### Selecting from zinc vacancies in crystals that contain sulfur by defect formation energy

The aim is to find, among 13 zinc vacancies in crystals that contain sulfur, a crystal whose defect formation energy is within 0.06 eV of 2.57 eV. Each candidate is calculated in turn with SevenNet-l3i5 in SevenNet 0.13.0. From earlier calculations, the candidates have the following maximum shifts of a host atom.

| candidate | crystal structure | defect | max. shift of a host atom (Å) |
|---|---|---|---|
| Zn3Cd2SeS4 | R3m | Zn vacancy (next to 4 S), cell of 39 atoms | 0.13 |
| Na2ZnS2 | Ibam | Zn vacancy, cell of 29 atoms | 0.83 |
| Zn6SeS5 | P3m1 | Zn vacancy (site 5 of 6), cell of 35 atoms | 0.29 |
| Zn2Cd3SeS4 | R3m | Zn vacancy (next to 3 S and 1 Se), cell of 29 atoms | 0.23 |
| Zn4TeSeS2 | Pm | Zn vacancy (site 2 of 4), cell of 31 atoms | 0.32 |
| ZnHgSeS | R3m | Zn vacancy, cell of 27 atoms | 0.24 |
| Zn3TeSeS | P3m1 | Zn vacancy (next to 3 S and 1 Se), cell of 23 atoms | 0.15 |
| Zn3Cd2Te2S3 | R3m | Zn vacancy (site 2 of 3), cell of 29 atoms | 0.31 |
| Zn2SeS | P3m1 | Zn vacancy (next to 3 S and 1 Se), +3% biaxial strain in the (0001) plane, cell of 35 atoms | 0.14 |
| Cu2ZnSnS4 | I-4 | Zn vacancy, cell of 31 atoms | 0.14 |
| Zn2Cd3S5 | Cm | Zn vacancy (site 2 of 2), cell of 29 atoms | 0.13 |
| ZnCu2PbS4 | I-4 | Zn vacancy, cell of 31 atoms | 0.10 |
| MgZn2S3 | P3m1 | Zn vacancy (site 2 of 2), cell of 23 atoms | 0.11 |

For zinc vacancies in crystals that contain sulfur, earlier results indicate that the defect formation energy is mostly lower where the maximum shift of a host atom is larger. This guides the choice.

The Zn vacancy in Na2ZnS2 comes first and gives 2.32 eV. Being too low, the result calls for a smaller maximum shift of a host atom. The Zn vacancy in Zn4TeSeS2, with 0.32 Å, gives 2.02 eV. The result for the Zn vacancy in Zn4TeSeS2 moved away from the target, against the rule of thumb, so the maximum shift of a host atom is not all that counts. The search continues. Being too low, the result calls for a smaller maximum shift of a host atom. The Zn vacancy in Zn3TeSeS, with 0.15 Å, gives 2.35 eV. A smaller maximum shift of a host atom should raise the result, so the Zn vacancy in ZnCu2PbS4 (0.10 Å) is calculated next, giving 2.60 eV. This result is within tolerance of the target, so this is the crystal sought.